Biaxial strain in the (111) plane as a control on the band gap of Si (diamond)

The task is to find the biaxial strain in the (111) plane at which the band gap of Si (diamond) reaches 0.49 eV, within 0.01 eV, using WC calculations in Elk 10.4.9. Structures used here come from an earlier relaxation with PBE. Only the settings 0, +0.5, +1 and +1.5 % were available for the runs.

Starting at 0 %, the calculation gives 0.52 eV. A value above the target came from the very first run, which used an extreme setting. Only the settings on the opposite side are left, and +0.5 % is tried next, giving 0.49 eV. With this value inside the tolerance, the search stops after two runs.